Among 11 crystals with the Heusler structure, we are looking for one whose Fermi velocity is 3.07 ×10⁵ m/s, to within 0.40 ×10⁵ m/s. Each candidate is calculated in turn with PBE+SOC in Elk 10.4.9. For the geometry, we relied on structures that had already been relaxed with PBEsol. The following table gives the known mean atomic mass for every candidate.

```
candidate,mean atomic mass (u)
ScZn2Au,93.17
AlRu2Mo,81.27
LiY2Ru,71.46
TiAlRu2,69.25
LiIn2Ru,84.41
LuInAg2,126.38
MnAlAu2,118.97
Zn2CuAu,97.82
LuInAu2,170.93
AlRu2W,103.24
Zn2AgAu,108.90
```

Among crystals with the Heusler structure, a higher mean atomic mass usually goes with a higher Fermi velocity, according to earlier results. This helps us decide which candidate to try next.

1. The search opens with LuInAg2, whose calculated Fermi velocity is 7.65 ×10⁵ m/s.
2. The value lies above the target, so we turn to ScZn2Au, whose mean atomic mass of 93.17 u is lower. It comes out at 6.25 ×10⁵ m/s.
3. Too high. The next candidate should have a lower mean atomic mass, so we pick LiY2Ru, with 71.46 u, and get 4.48 ×10⁵ m/s.
4. We are too high, which points to a crystal with a lower mean atomic mass. With 69.25 u, TiAlRu2 fits, and it gives 3.31 ×10⁵ m/s.

So this crystal is the one we were searching for, and we can stop here.